Calculations with PBEsol in VASP were made to find at which share of La replaced by Bi the lattice parameter a of La2ScAlO6 (I4/m) would come to 5.475 Å, with a tolerance of 0.001 Å. Calculations could be performed at 0, 25, 50, 75 and 100 %, and at these settings alone.

The first run, at 25 %, gave 5.488 Å.

The value was too high. Since one run alone did not indicate the direction, a second one followed at 50 %, giving 5.481 Å.

A linear estimate from the last two runs placed the target near 71 %. The run was made at the nearest available setting, 75 %, and gave 5.475 Å.

Since the value was within the tolerance, the search concluded, having required three runs in all.